Target band gap for SiO2 (rutile): a search over the biaxial strain in the (001) plane

To find the biaxial strain in the (001) plane for which the band gap of SiO2 (rutile) is 4.86 eV (within 0.04 eV), I ran a series of PBEsol calculations in VASP. Only -1.5, 0, +1.5 and +3 % can be used as settings.

A first run at 0 % results in 5.32 eV.

Because the result is too high and a single point gives no direction, the next run was at +3 %. It yields 4.87 eV. This is within the tolerance of the target, so I stopped the search here.